Co5Cu (P-3m1): finding the biaxial strain in the (0001) plane that gives a wanted in-plane stress

We looked for the biaxial strain in the (0001) plane at which the in-plane stress of Co5Cu (P-3m1) comes to -3.8 GPa, allowing a tolerance of 0.7 GPa. Each run used MACE-MPA-0 in MACE 0.3.16. Calculations are available only at the following settings: -1.6, -0.8, +0.8 and +1.6 %.

A first calculation at -1.6 % yields -7.6 GPa.

The value so far is too low. Since more stretching needs more tensile stress, the next setting to try is +0.8 %, which gives 3.2 GPa.

A straight-line estimate through the last two runs lands at about -0.76 %. Since -0.8 % is the nearest available setting, that was run next, giving -3.6 GPa.

That meets the target within the tolerance, which ends the search after three runs.